The aim is to find the biaxial strain in the (001) plane at which the maximum atomic spin moment of SrRuO3 (I4/mcm) equals 0.864 μB to within 0.002 μB. Calculations were performed with PBEsol in Quantum ESPRESSO. The computed settings are restricted to -3, -2, -1 and 0 %.

Starting at 0 %, the calculation gives 0.868 μB.

A value that is too high at the very end of the range leaves only the settings on one side to be tried, and the search accordingly moved to -1 %, where the result was 0.858 μB.

The results at the neighbouring settings -1 % and 0 % enclose the target of 0.864 μB, and both miss it by more than the tolerance. The closest value, 0.868 μB, belongs to 0 %. Linear interpolation places the target near -0.4 %.